### Searching crystals that contain lithium for a chosen minimum direct gap

The task: find, among 16 crystals that contain lithium, a crystal whose minimum direct gap is 5.9 eV, within 0.2 eV. Each candidate gets its own HSE06 calculation in VASP 6.6.1. We already know the volume per atom of each candidate from previous calculations. The values are as follows.

```
candidate	structure	volume per atom (Å³)
Li3NbTe3Se	R3m	34.989
KLiZnTe2	I-4m2	28.996
Li3PO4	I-42m	9.595
Li3TaO4	I-43m	9.291
Li2SnN2	P-3m1	9.882
Sr2LiAuO4	P4/mmm	13.948
LiPbBr3	cubic perovskite	41.236
LiTaSe3	R3c	21.906
LiO	P4_2/mnm	9.710
Li2AgPSe4	I-42m	23.331
Li2HgSiTe3S	Cm	27.781
LiInSe2	R-3m	21.481
Li2TiN2	P-3m1	8.641
LiN3	C2/m	10.979
LiVO3	R-3	9.686
LiNbO3	R3c	10.507
```

Among crystals that contain lithium, a larger volume per atom mostly goes with a smaller minimum direct gap, according to earlier results. This guides our next pick.

First we calculate Li2AgPSe4, which gives a minimum direct gap of 2.7 eV. We need a higher value, so we choose Li3TaO4, with a smaller volume per atom of 9.291 Å³. Its result is 6.1 eV. With this crystal the search is complete after two runs, since it is the one we are looking for.